### Which of the crystals that contain yttrium has the wanted effective electron mass

The question is which of 12 crystals that contain yttrium has an effective electron mass of 0.317 mₑ, within 0.010 mₑ. The effective electron mass is calculated for one candidate at a time, with WC in FLEUR MaX-R8.1. The crystal structures had been relaxed beforehand with a different method, PBEsol. We already have the band gap of each candidate from earlier calculations. The values are as follows.

\begin{tabular}{lr}
\hline
candidate & band gap (eV) \\
\hline
YAl2GaN4 (P3m1) & 1.84 \\
YScGaN3 (Imm2) & 0.89 \\
YSc2Al2N5 (R-3m) & 0.35 \\
YSc2Ga2N5 (R-3m) & 0.91 \\
LiYS2 (R-3m) & 1.73 \\
YSc2In2N5 (R-3m) & 1.29 \\
La2YScO6 (P3m1) & 3.23 \\
YAlN2 (R-3m) & 0.60 \\
YSc2InN4 (P2/m) & 0.71 \\
YInO3 (R3c) & 2.66 \\
YAl2InN4 (C2/m) & 1.91 \\
La2YAlO6 (P3m1) & 2.82 \\
\hline
\end{tabular}

Earlier results for crystals that contain yttrium help here. In them, band gap and effective electron mass mostly increase together. The choice of candidate follows from this.

1. First, YInO3 is calculated. Its effective electron mass is 0.378 mₑ.
2. The value is too high. We therefore choose a crystal with a smaller band gap. That crystal is YAl2InN4, with 1.91 eV. It gives 0.498 mₑ.
3. The result for YAl2InN4 is further from the target than before. This runs against the rule of thumb. Other factors besides the band gap play a part. The search continues. Since the result is too high, the next candidate has a smaller band gap. It is YSc2In2N5, whose band gap is 1.29 eV. The calculation gives 0.571 mₑ.
4. Against the rule of thumb, YSc2In2N5 moved the value away from the target. The band gap is therefore not the only thing that matters. The search proceeds. Since the result is too high, the next candidate has a smaller band gap. It is YAlN2, whose band gap is 0.60 eV. The calculation gives 0.310 mₑ.

This crystal meets the target within the tolerance. No further candidates are needed.